Using r2SCAN in VASP 6.6.1, we search for the biaxial strain in the (010) plane at which the in-plane stress of TiTaAl6 (Cmmm) comes to -5.4 GPa, allowing a deviation of 1.0 GPa. We can run the calculation only at -3, -1.5, +1.5 and +3 %.

The search opens with a run at -3 %. It yields -11.1 GPa. So far the value is too low. Given that more stretching needs more tensile stress, the search turns to -1.5 %, where the calculation yields -5.2 GPa. The result is close enough to the target of -5.4 GPa, so no further run is needed. To reach exactly -5.4 GPa, interpolation between the runs suggests about -1.55 %.